Screening films that contain zinc for a wanted ionisation energy

The question for this entry: which of 10 films that contain zinc has an ionisation energy of 5.108 eV, within 0.060 eV? We calculate the ionisation energy with PBEsol in Quantum ESPRESSO 7.5, one candidate at a time. The crystal structures were relaxed beforehand with PBE, not with the method used for these values. Before starting, it helps to have the band gap of each candidate at hand. These values come from earlier calculations:

```
candidate         crystal structure    film  band gap (eV)
ZnHg2Te3(010)                  Imm2   6.9 Å          0.917
MgZnO2(10-10)                  R-3m   5.3 Å          1.051
Mg2ZnCdO4(110)                 P4mm  11.1 Å          0.868
CaZn2As2(10-11)               P-3m1   9.7 Å          0.749
ZnCdTe2(11-20)                 P3m1   9.0 Å          1.668
ZnSnO3(10-11)                   R-3   8.8 Å          1.179
ZnHg4S5(11-20)                  R3m   8.3 Å          0.875
CdZnS2(11-20)                  P3m1   8.0 Å          2.022
Li2ZnCdP2(11-20)                R3m   6.3 Å          0.857
ZnGeN2(100)                  Pna2_1  13.8 Å          0.993
```

To pick candidates we lean on earlier results for films that contain zinc: those with a larger band gap mostly have a higher ionisation energy. First up is CaZn2As2(10-11), with a result of 4.689 eV. Since we fell short, we look for a larger band gap. ZnGeN2(100), at 0.993 eV, gives 5.539 eV. Fitting a straight line to the last two results gives an estimated band gap of 0.869 eV. Mg2ZnCdO4(110), at 0.868 eV, is the best match left. It yields 4.783 eV. The linear estimate says a band gap of about 0.922 eV. We pick ZnHg2Te3(010), whose band gap of 0.917 eV is the closest available, and obtain 5.098 eV. Target reached: ZnHg2Te3(010) comes out at 5.098 eV, close enough to 5.108 eV.